LaS (rock salt): adjusting pressure to reach a chosen mean nearest-neighbour distance

We look for the pressure that gives LaS (rock salt) a mean nearest-neighbour distance of 2.9214 Å, to within 0.0030 Å, using PET-OMat-S in UPET 0.3.1. The setup allows runs at 0, 1.5, 3, 4.5 and 6 GPa and at no other settings.

Starting point 0 GPa. Result: 2.9393 Å. The value so far is too high. Since pressure usually brings the atoms closer together, the next run moves to 3 GPa, which gives 2.9035 Å. Drawing a straight line through the last two points puts the target near 1.5 GPa. At 1.5 GPa, the nearest option, we obtain 2.9204 Å. The value is close enough to 2.9214 Å, so the search closes after three runs.